Finding the biaxial strain in the (001) plane at which La4SeSO4 (P2/m) reaches a target minimum direct gap

Target: a minimum direct gap of 2.54 eV for La4SeSO4 (P2/m), within 0.02 eV. Setting to vary: biaxial strain in the (001) plane. Each value is calculated with PBEsol in VASP 6.6.1. The available settings are 0, +1.2, +2.4 and +3.6 %. No other values can be run.

We start at 0 %. The result is 2.77 eV.

The first run used the setting at one end of the range, and its value came out too high. Only settings on one side remain, so +1.2 % is next. It gives 2.69 eV.

Draw a straight line through the last two points. It hits the target near +3.4 %. The next run is at +3.6 % and gives 2.40 eV.

From the last two runs, a linear estimate gives about +2.4 %. The closest setting we can use is +2.4 %. This gives 2.54 eV.

This is within the tolerance. The search ends after four runs.